We calculate the lattice parameter c of ZrTaCN (P3m1) with SevenNet-l3i5 in SevenNet 0.13.0 at several values of the share of Ta replaced by V until it equals 5.72 Å within 0.01 Å. Runs are possible only at 0, 25, 50, 75 and 100 %.

Start at 0 %, which gives 5.93 Å. With the extreme setting the value is too high, which leaves settings on one side only. 25 % comes next and gives 5.87 Å. Not far enough yet. Further on, at 75 %, the result is 5.73 Å. This is within the tolerance of the target, so the search ends.